Which of 13 crystals that contain molybdenum has a mean nearest-neighbour distance of 2.5055 Å, within 0.0200 Å? Candidates are calculated one after another with PBEsol in VASP. For each candidate, the known mean atomic mass is given in the following table.

| candidate | structure | mean atomic mass (u) |
|---|---|---|
| Nb3Mo3CN5 | P4mm | 54.1 |
| In2MoGeS8 | I-4m2 | 54.6 |
| Hf3MoC4 | Pm-3m | 84.9 |
| Mo2SbS2 | P2_1/m | 75.6 |
| MoSeO | P4/nmm | 63.6 |
| Ti2RuMoN2 | Imm2 | 53.5 |
| NbPt4MoSi6 | Pm | 94.8 |
| ZrHfWMoO8 | P2 | 56.5 |
| Ni5IrWMo | Amm2 | 95.7 |
| Nb2MoN3 | P4/mmm | 54.0 |
| TiNb2MoO8 | Pmmm | 38.1 |
| Ti2MoN3 | P-3m1 | 39.0 |
| Ti2MoSnS8 | C2/m | 47.2 |

The choice is guided by a trend seen in earlier results for crystals that contain molybdenum: the mean atomic mass and the mean nearest-neighbour distance mostly rise together.

The first candidate is NbPt4MoSi6, with a mean nearest-neighbour distance of 2.4428 Å. Too low. A higher mean atomic mass is chosen next, that of Ni5IrWMo (95.7 u), which yields 2.5118 Å. This matches 2.5055 Å within the tolerance, so the search is concluded with this crystal.